Selection by change in volume per atom within a set of point defects in crystals that contain arsenic

Among 12 point defects in crystals that contain arsenic, the crystal with a change in volume per atom of 1.16 %, within 0.10 %, was searched for by calculating candidates individually with PBE in VASP. Prior calculations have established the distance to the site's neighbours of all the candidates, and we summarise them as follows.

```json
[
  {"candidate": "Al2SbAs", "crystal structure": "P3m1", "defect": "P-doped, cell of 36 atoms", "mean distance to neighbours (Å)": 2.46},
  {"candidate": "BAs", "crystal structure": "wurtzite", "defect": "P-doped, cell of 36 atoms", "mean distance to neighbours (Å)": 2.00},
  {"candidate": "Al5SbAs3P", "crystal structure": "R3m", "defect": "Se-doped, cell of 40 atoms", "mean distance to neighbours (Å)": 2.59},
  {"candidate": "AlGa3InAs5", "crystal structure": "R3m", "defect": "Sn-doped, cell of 30 atoms", "mean distance to neighbours (Å)": 2.69},
  {"candidate": "RuSbAs", "crystal structure": "Pmn2_1", "defect": "Pb-doped, −1% biaxial strain in the (010) plane, cell of 24 atoms", "mean distance to neighbours (Å)": 2.73},
  {"candidate": "AlGaInAs3", "crystal structure": "Cm", "defect": "Hg-doped, cell of 24 atoms", "mean distance to neighbours (Å)": 2.65},
  {"candidate": "Al3B2As3P2", "crystal structure": "R3m", "defect": "Si-doped, cell of 30 atoms", "mean distance to neighbours (Å)": 2.00},
  {"candidate": "Al3AsN2", "crystal structure": "Imm2", "defect": "S-doped, cell of 30 atoms", "mean distance to neighbours (Å)": 2.38},
  {"candidate": "In4Sb2AsP", "crystal structure": "R3m", "defect": "6.25% Si, −0.5% biaxial strain in the (0001) plane", "mean distance to neighbours (Å)": 2.50},
  {"candidate": "Mg2CdAsP", "crystal structure": "P3m1", "defect": "Cu-doped, cell of 30 atoms", "mean distance to neighbours (Å)": 2.47},
  {"candidate": "AlGaIn2As4", "crystal structure": "Pmm2", "defect": "Zn-doped, cell of 32 atoms", "mean distance to neighbours (Å)": 2.50},
  {"candidate": "GaIn2SbAs2", "crystal structure": "P3m1", "defect": "Te-doped, cell of 24 atoms", "mean distance to neighbours (Å)": 2.94}
]
```

In previous work on point defects in crystals that contain arsenic, crystals with a larger distance to the site's neighbours were found for the most part to have a larger change in volume per atom. This observation informed the order in which candidates were examined.

For the first candidate, Se-doped Al5SbAs3P, the calculation gave 0.21 %.

To raise the value, a candidate with a larger distance to the site's neighbours was selected. Pb-doped RuSbAs, with 2.73 Å, gave 1.18 %.

As the value lies within the tolerance, this is the crystal sought, found after two runs.